## Finding the pressure at which In2NiSn (P3m1) reaches a given density

I looked for the pressure at which the density of In2NiSn (P3m1) comes to 8.364 g/cm³, within 0.050 g/cm³, using PBE in VASP. Runs are possible only at 0, 2, 4 and 8 GPa.

Run one, at 0 GPa: 7.390 g/cm³. The value so far is too low. Since pressure raises the density, the next run was 4 GPa, which gave 7.962 g/cm³.

Drawing a straight line through the last two results puts the target near 6.8 GPa. I ran the nearest setting, 8 GPa, and got 8.398 g/cm³. This lies within the tolerance of the target, which ends the search.

The table lists every run from the steps above, in order.

| pressure (GPa) | density (g/cm³) |
|---|---|
| 0 | 7.390 |
| 4 | 7.962 |
| 8 | 8.398 |